Finding the strain along [010] under uniaxial stress that gives Ti3PdSi4 (Pc) the wanted mean nearest-neighbour distance

Which strain along [010] under uniaxial stress gives Ti3PdSi4 (Pc) a mean nearest-neighbour distance of 2.452 Å, within 0.001 Å? Calculations with MACE-MPA-0 in MACE settle this. Only -2, -1, 0, +1 and +2 % are available as settings for the runs.

We begin with 0 %, which gives 2.458 Å. Since the value is too high and one point gives no direction, we add a run at +1 %, which yields 2.453 Å. That is within the tolerance, so no further runs are needed.